Target: electron affinity = 4.100 eV ± 0.020 eV. Candidates: 9 films with (11-20) faces. Method: optB86b-vdW in VASP, one candidate per run. Before the calculations reported here, each structure was relaxed using PBEsol.

Known band gap of the candidates (earlier calculations):

| candidate | crystal structure | film | band gap (eV) |
|---|---|---|---|
| MgCd2S3(11-20) | P3m1 | 4.1 Å | 2.465 |
| TaAgO3(11-20) | R-3c | 11.0 Å | 1.925 |
| GaAgBrN(11-20) | R3m | 10.0 Å | 0.705 |
| CaCuP(11-20) | P6_3/mmc | 8.0 Å | 0.722 |
| MgZnO2(11-20) | P3m1 | 9.8 Å | 2.115 |
| AlP(11-20) | wurtzite | 9.7 Å | 1.875 |
| GeTe(11-20) | R3m | 22.9 Å | 0.438 |
| Zn7Al7P5S7N2(11-20) | – | 13 Å, N at the surface | 1.732 |
| GaInSb2(11-20) | R3m | 8.9 Å | 0.589 |

The choice is guided by earlier results for films with (11-20) faces, in which a larger band gap was mostly accompanied by a smaller electron affinity.

Calculation begins with CaCuP(11-20), which gives 3.088 eV. The value is below the target, which calls for a smaller band gap. GeTe(11-20), at 0.438 eV, gives 4.322 eV. From a straight line through the two latest results, the band gap sought is about 0.489 eV, so GaInSb2(11-20), whose band gap of 0.589 eV is nearest among those remaining, is calculated next. It gives 4.101 eV. With this result the crystal matches the target of 4.100 eV within the tolerance, and the search stops.